Among 10 films that contain barium, one with an ionisation energy of 6.510 eV, within 0.100 eV, was sought. Each candidate was calculated in turn with PBEsol in CP2K 2026.2. All crystal structures came from an earlier relaxation with r2SCAN. Before the search, the band gap of each candidate was already known from earlier calculations:

| candidate | crystal structure | film | band gap (eV) |
|---|---|---|---|
| BaAgAs(11-20) | P6_3/mmc | 4.6 Å | 0.84 |
| BaCdAsF(100) | P4/nmm | 6.6 Å | 0.68 |
| BaTeO3(001) | P2_1/m | 20.3 Å | 2.61 |
| BaClF(100) | P4/nmm | 6.5 Å | 4.62 |
| BaMo3Te3(0001) | P6_3/m | 4.6 Å | 0.85 |
| BaMgC2O6(11-20) | R-3m | 7.5 Å | 3.74 |
| Ba2Li2CS(11-20) | P-6m2 | 8.3 Å | 0.19 |
| BaSrO2(11-20) | P-6m2 | 5.5 Å | 0.93 |
| BaSrCa2Sb2O(100) | I4mm | 9.6 Å | 0.50 |
| BaCuO2(001) | Cmcm | 8.0 Å | 0.73 |

Earlier results for films that contain barium showed that those with a larger band gap mostly had a higher ionisation energy. This guided the choice of candidates.

The first candidate was BaCdAsF(100), with an ionisation energy of 3.513 eV.

The value fell short of the target, so the search moved to a larger band gap, taking BaMgC2O6(11-20) (3.74 eV). It gave 6.488 eV.

This crystal met the target of 6.510 eV and was therefore the one sought.